This section locates, by PBEsol calculations in VASP 6.6.1, the strain along [11-20] under uniaxial stress for which the density of NbSiC2 (P3m1) equals 4.93 g/cm³ within 0.01 g/cm³. Calculations are available only at -2, -1, 0, +1 and +2 %.

The first run, at 0 %, gives 4.98 g/cm³.

The value so far is too high. Since stretching a crystal usually lowers its density, the next run used +2 %, which gave 4.93 g/cm³.

The target of 4.93 g/cm³ is thus met within the tolerance, and the search stops here.